We ask at which number of layers the band gap of SnPbO2 (P4/nmm) reaches 0.954 eV, within 0.090 eV. We answer this with PBE+D3(BJ) calculations in VASP 6.6.1. Calculations are available only at 1, 2, 3 and 5 layers.

The initial setting is 5 layers. It yields 0.706 eV. A value that is too low results from the first, extreme setting. Only the settings on one side stay in play. 2 layers follows and gives 1.680 eV. The target lies between the results at 2 layers and 5 layers, so the next run is at 3 layers, between the two. It gives 0.929 eV. With this result inside the tolerance, the search stops.